Finding the pressure that gives TaNbS5 (Amm2) a chosen lattice parameter b

The aim is to find the pressure at which TaNbS5 (Amm2) has a lattice parameter b of 4.8808 Å, within 0.0050 Å. Each run is a PET-OMat-S calculation in UPET. The search is limited to the settings 0, 1.5, 3 and 6 GPa, since runs are possible there and nowhere else.

Starting at 0 GPa, the calculation gives 4.9046 Å. The current result is too high, and pressure usually shortens the lattice parameters. The search therefore continues with 1.5 GPa, which gives 4.8810 Å. This result is close enough to the target, so no further run is needed.